The question is which biaxial strain in the (001) plane brings the in-plane stress of ScInN2 (Pmm2) to 3.04 GPa, within 0.60 GPa. Calculations with MACE-MPA-0 in MACE answer it. The available settings are limited to -1.5, -0.75, +0.75 and +1.5 %.

The search begins at −1.5 %, with a result of −5.96 GPa. Current result: too low. Because more stretching needs more tensile stress, the search moves to −0.75 %. Result: −2.90 GPa.

The last two runs, joined by a straight line, put the target near +0.71 %. The run at +0.75 %, the closest setting available, gives 2.80 GPa. The result lies within tolerance. Total: three runs.